ZrHfN2 (P4/mmm): solving for the strain along [100] under uniaxial stress at a given uniaxial stress

Target: a uniaxial stress of 3.866 GPa for ZrHfN2 (P4/mmm), give or take 0.700 GPa. The setting to find is the strain along [100] under uniaxial stress. Calculations are done with rev-vdW-DF2 in CP2K 2026.2. The available settings are -2, -1, +1 and +2 %. There are no runs at any other setting.

We start at -1 %. That gives -3.496 GPa. The value so far is too low. Since more stretching needs more tensile stress, the next setting to try is +1 %, on the side that this points to. It gives 3.378 GPa. That meets the target of 3.866 GPa within the tolerance, which ends the search.